For KS (P-62m), I searched for the share of K replaced by Cs that brings the mean nearest-neighbour distance to 2.7180 Å ± 0.0070 Å. All runs used r2SCAN in VASP. I can only run calculations at the following settings: 0, 16.7, 50, 83.3 and 100 %.

I started at 100 % and obtained 2.8011 Å. Because the first result was too high at the extreme setting, only one side of the range is left to search. I took 83.3 % next and obtained 2.7739 Å. From a straight line through the last two runs I expected the target near 49 %. The run at 50 %, the nearest setting, gave 2.7226 Å. The result lies within the tolerance of the target, so no further runs are needed.

I summarize the runs in the table that follows, keeping the order in which they were run.

```
share replaced (%)  mean nearest-neighbour distance (Å)
100                                              2.8011
83.3                                             2.7739
50                                               2.7226
```